The question here is at which pressure the lattice parameter b of SrCaZr2O6 (Imm2) reaches 7.68 Å, within 0.01 Å. Calculations with LDA in ABINIT 10.8.3 are used to answer it. Within this work, runs are possible at 0, 5, 10, 15 and 20 GPa and at no other settings.

A first run is made at 0 GPa and gives 7.97 Å. It is known that pressure usually shortens the lattice parameters. With the present value too high, the next run therefore uses 10 GPa, which yields 7.81 Å. A straight line through the last two runs reaches the target at about 18.1 GPa. The nearest available setting is 20 GPa, and it gives 7.68 Å. Since this result is close enough to the target of 7.68 Å, the search ends.